The question is at which pressure the lattice parameter b of SiGe2 (Imm2) reaches 11.6420 Å, within 0.0200 Å. Calculations with PBE in GPAW are used to answer it. The accessible settings are limited to 0, 2, 4 and 8 GPa, and the answer is therefore confined to these values.

At 4 GPa, the result was 11.8052 Å.

The present result is too high, and because pressure usually shortens the lattice parameters, the appropriate side of the range is clear. The next run, at 8 GPa, returned 11.6431 Å.

This result falls within the accepted tolerance around the target of 11.6420 Å. No further setting was tested.